Strain along [11-20] under uniaxial stress that gives Al8Sb4AsP3 (R3m) the wanted minimum direct gap

Calculations with PBEsol in ABINIT 10.8.3 are used to find a suitable strain along [11-20] under uniaxial stress for Al8Sb4AsP3 (R3m). The target is a minimum direct gap of 0.149 eV. The tolerance is 0.010 eV. Runs are possible only at the following settings: 0, +1, +2 and +3 %.

The search starts at 0 %. The result is 0.342 eV. An extreme setting was used first. Its result is too high. This leaves the settings on one side only. The workflow selects +1 % from them and obtains 0.282 eV. The linear estimate through the two latest points is +3.2 %. Rounded to an available setting, this is +3 %. The calculation there gives 0.146 eV. This meets the tolerance. The workflow ends the search.